We look for an ionisation energy of 4.8 eV, within 0.1 eV, among 12 films that contain cadmium. Each candidate gets its own HSE06@PBE calculation in GPAW 26.7.0. The crystal structures were relaxed beforehand with r2SCAN.

We start from earlier calculations of the band gap. The table gives it for every candidate.

| candidate | crystal structure | film | band gap (eV) |
|---|---|---|---|
| BaCd2As2(10-11) | P-3m1 | 13.9 Å | 0.9 |
| MgCd2S3(100) | Pmn2_1 | 8.2 Å | 3.1 |
| Cd2SeS(100) | Pmn2_1 | 6.3 Å | 2.4 |
| BeCdSn2P4(100) | I-4 | 11.3 Å | 1.5 |
| MgCd2Te2Se(11-20) | P3m1 | 6.7 Å | 2.5 |
| CdPbTeS(11-20) | R3m | 8.4 Å | 1.8 |
| Mg3ZnCd2Te6(010) | Cm | 13.6 Å | 2.5 |
| BaCd2P2(11-20) | P-3m1 | 6.7 Å | 1.1 |
| BaCdSbF(100) | P4/nmm | 6.8 Å | 0.9 |
| CdPbSeS(11-20) | P3m1 | 6.1 Å | 1.8 |
| CdHgS2(100) | Pca2_1 | 7.2 Å | 2.2 |
| MgCdSe2(11-20) | R3m | 4.3 Å | 3.3 |

Among films that contain cadmium, those with a larger band gap mostly have a higher ionisation energy. We use this trend to choose the next candidate.

The search begins with MgCd2Te2Se(11-20). The result is 5.9 eV. The result is above the target, so we pick a crystal with a smaller band gap. This is CdPbTeS(11-20), with 1.8 eV. It yields 5.3 eV. A straight line through the two latest results hits the target at a band gap of roughly 1.2 eV. The best match left is BaCd2P2(11-20) with 1.1 eV. Its value is 4.2 eV. A straight line through the last two results puts the target at a band gap of about 1.5 eV. Of the remaining candidates, BeCdSn2P4(100) comes nearest, at 1.5 eV. It gives 5.2 eV. The range from 1.1 eV to 1.5 eV is where the wanted band gap should lie. That range follows from the results so far and the rule that guided the search. It contains no untried candidate. The closest result was 5.2 eV, for BeCdSn2P4(100). The search ends here without a match.